This entry records a search for the thickness of a film with (11-20) faces at which MgZn3Se2S2 (P3m1) attains a minimum direct gap of 2.428 eV to within 0.030 eV, using PBE in VASP. For this question the available runs cover 4, 6, 8 and 10 Å only.

At 10 Å, the starting point, the calculation yields 2.176 eV. The opening run sat at the end of the available range and fell short of the target. Only one direction is left to try, so 6 Å follows, with a result of 2.407 eV. The result lies within the allowed deviation from the target, so the search ends after two runs.